The task: among 10 crystals that contain magnesium, find a crystal with a minimum direct gap of 3.9 eV, within 0.1 eV. The unnamed code with r2SCAN calculates one candidate after another.

Earlier calculations provide the following values of the volume per atom for the candidates.

```
candidate    structure  volume per atom (Å³)
Mg6ZnO7           R-3m                 9.354
MgTiN2            R-3m                 9.769
Mg3Bi2           P-3m1                27.912
MgZn2Te3          Pmm2                30.268
Mg4Se3S5            P1                22.078
Mg2Zn3CdO6          Cm                12.475
Mg2ScTaO6       P4/mmm                12.479
Mg4HfSnO8         C2/m                11.632
Mg2Zn4Te3S3         Cm                25.213
MgZnS2            P3m1                21.129
```

Among crystals that contain magnesium, a larger volume per atom mostly goes with a smaller minimum direct gap, as earlier results show. The search uses this to choose its candidates. The first candidate, Mg3Bi2, gives 0.4 eV. The value falls short, so the search moves to a smaller volume per atom. Mg6ZnO7, at 9.354 Å³, returns 4.3 eV. A straight line through the last two results puts the target at a volume per atom of about 11.257 Å³. Among the crystals left, Mg4HfSnO8 comes nearest with 11.632 Å³, and it gives 3.8 eV. So the search ends here, with the crystal it looks for.